# InSe (single layer): setting the electron affinity by share of In replaced by Ga

At which share of In replaced by Ga does InSe (single layer) reach an electron affinity of 3.19 eV, to within 0.03 eV? This is settled by PBE0@PBE calculations run in GPAW 26.7.0. Structures were relaxed beforehand with PBEsol. Runs can be done at 0, 25, 62.5, 87.5 and 100 % only.

At 62.5 %, the first calculation returns 3.43 eV. The value lies above the target. Since one run cannot tell which direction helps, a second is made at 25 %, with 3.58 eV. Since the value moved the wrong way, 87.5 %, on the other side, is tried next and gives 3.19 eV. Close enough to 3.19 eV. Done after three runs.